### Finding a target net spin moment per atom among crystals of space group R-3c that contain oxygen

Search among 10 crystals of space group R-3c that contain oxygen for a net spin moment per atom of 0.40 μB, within 0.02 μB. Each net spin moment per atom is calculated separately, with PBEsol in the unnamed plane-wave code. Below is the volume per atom for each candidate, taken from earlier calculations.

```
candidate,volume per atom (Å³)
FeBO3,9.0
Gd2O3,15.0
Fe2O3,8.4
CrBO3,8.5
V2O3,9.4
Mn2O3,8.8
LaMnO3,11.5
VBO3,8.8
FeCO3,9.4
MnCO3,10.1
```

For crystals of space group R-3c that contain oxygen, a larger volume per atom mostly goes with a larger net spin moment per atom. We use this to pick the next candidate.

1. The first candidate is FeBO3. Its net spin moment per atom comes out at 0.95 μB.
2. Too high. Next comes a crystal with a smaller volume per atom, Fe2O3 (8.4 Å³). Result: 0.40 μB.

That is close enough to 0.40 μB. This crystal is the answer.